### Finding the biaxial strain in the (001) plane that gives SiGeSn2O8 (Cmmm) a chosen minimum direct gap

We want the biaxial strain in the (001) plane at which SiGeSn2O8 (Cmmm) has a minimum direct gap of 1.64 eV, give or take 0.02 eV, and find it with SCAN in VASP 6.6.1. The crystal structures were relaxed beforehand with PBE. The set of possible runs is fixed: 0, +1.5, +3 and +4.5 %.

The search begins with a run at +4.5 %, giving 1.22 eV.

With the first run at the end of the available range and its result too low, the search can only move one way. Next is +1.5 %, which gives 1.46 eV.

A linear estimate from the last two runs gives about -0.7 %. The nearest setting we can use is 0 %, and it yields 1.63 eV.

That is within the tolerance, and the search is complete.